Which pressure brings the lattice parameter a of Bi3Sb2Te5 (R-3m) to 4.8169 Å, within 0.0030 Å? The answer is sought with PET-OMat-S in UPET. Calculations are available only at the following settings: 0, 1.5, 3, 4.5 and 6 GPa.

A first calculation at 0 GPa yields 4.8783 Å. So far the result is too high. It is known that pressure usually shortens the lattice parameters. The search therefore continues with 3 GPa and obtains 4.8447 Å. The last two runs, joined by a straight line, point to about 5.5 GPa. The run at 6 GPa, the nearest setting, gives 4.8157 Å. The search is complete, since the result now meets the target of 4.8169 Å within the tolerance. It used three runs.